### On the biaxial strain in its plane required for a chosen film height in Pt3TeSe3S2 (single layer)

We determine the biaxial strain in its plane at which the film height of Pt3TeSe3S2 (single layer) reaches 2.92 Å to within 0.01 Å, using LDA calculations in Quantum ESPRESSO 7.5. Runs are available exclusively at -2, -1, 0, +1 and +2 %, and no intermediate settings were examined.

At +2 %, the first run returns 2.72 Å. With the extreme setting yielding an insufficient value in the first run, the remaining candidates all lie on a single side. The subsequent calculation at 0 % returns 2.82 Å. A linear estimate based on the last two runs places the target near -2.0 %. The closest setting available is -2 %, which yields 2.92 Å. Agreement with 2.92 Å is thus achieved within the tolerance, concluding the search after three runs.